YNi2B2C (I4/mmm): adjusting biaxial strain in the (110) plane to reach a wanted mean nearest-neighbour distance

The aim here is a mean nearest-neighbour distance of 1.8623 Å for YNi2B2C (I4/mmm), accurate to 0.0020 Å, and the setting to vary is the biaxial strain in the (110) plane. All runs use PBEsol in GPAW. It is worth stating the constraint explicitly: the only settings available for runs are -1.5, 0, +1.5 and +3 %.

We begin at 0 % and obtain 1.8465 Å. The value so far is too low. Since stretching a crystal usually moves its atoms apart, the next setting should lie on the side this indicates, and so we take +3 %, which gives 1.8630 Å. That lies within the tolerance of the target, so the search ends here. An interpolation between the runs places exactly 1.8623 Å at roughly +2.87 %.